## Control of the longitudinal speed of sound of InCuSe2 (I-42d) by the share of Se replaced by S

Using PBEsol in the unnamed code, we determine the share of Se replaced by S at which InCuSe2 (I-42d) attains a longitudinal speed of sound of 4.2 km/s, to within 0.1 km/s. We compute this quantity only at 0, 25, 50, 75 and 100 %.

At 0 %, the calculation yields 4.0 km/s. The search starts at one end of the range, where the value turns out too low. The remaining settings all lie on one side, and the run with 25 % returns 4.2 km/s. With 4.2 km/s at 25 %, the result matches the target of 4.2 km/s, and the search takes two runs.